**Setting strain along [001] under uniaxial stress to obtain a target volume per atom for Sc3In2N5 (C2/m)**

For Sc3In2N5 (C2/m), the strain along [001] under uniaxial stress was sought at which the volume per atom equalled 12.021 Å³ to within 0.006 Å³. The runs used MACE-MPA-0 in MACE 0.3.16. The workflow allowed runs at -0.5, 0, +0.5 and +1 % and at no other settings.

A first calculation was made at 0 %. The result was 12.056 Å³. Because stretching a crystal usually gives it more volume, a result that was too high indicated which side to search next. The workflow ran -0.5 % and obtained 12.018 Å³. The run at -0.5 % gave 12.018 Å³, which met the target of 12.021 Å³. The search took two runs. Interpolating between the runs, exactly 12.021 Å³ would have been reached at about -0.461 %.